### Screening crystals of three elements by band gap

We search 12 crystals of three elements for a band gap of 3.273 eV, allowing 0.100 eV. One candidate at a time is calculated with LDA in SIESTA 5.4.2. All calculations start from structures that had been relaxed with PBE.

The following table gives the known mean atomic mass for every candidate.

| candidate | structure | mean atomic mass (u) |
|---|---|---|
| NiRuSi2 | Pmn2_1 | 54.0 |
| Co6SiGe | P4/mmm | 56.8 |
| GaAlN2 | R3m | 31.2 |
| YAl5N6 | C2/m | 25.7 |
| ZnCd4Te5 | Imm2 | 115.3 |
| GaBP2 | P-4m2 | 35.6 |
| Zr2TiC3 | P-3m1 | 44.4 |
| PtTeSe | P3m1 | 133.9 |
| Al3NiRu2 | Pmmm | 57.0 |
| Li2PdO2 | Immm | 30.5 |
| Si3GeO8 | P2/m | 23.7 |
| ZrSiO4 | F-43m | 30.6 |

For crystals of three elements, earlier results link mean atomic mass and band gap: where the mean atomic mass is higher, the band gap is mostly smaller. This trend guides the choice.

We start with NiRuSi2 and obtain 0.000 eV. Below the target: the next choice is YAl5N6, with a lower mean atomic mass of 25.7 u, giving 1.852 eV. The result is too low. With a lower mean atomic mass of 23.7 u, Si3GeO8 is next and gives 3.292 eV. This is the crystal sought. It was found after three runs.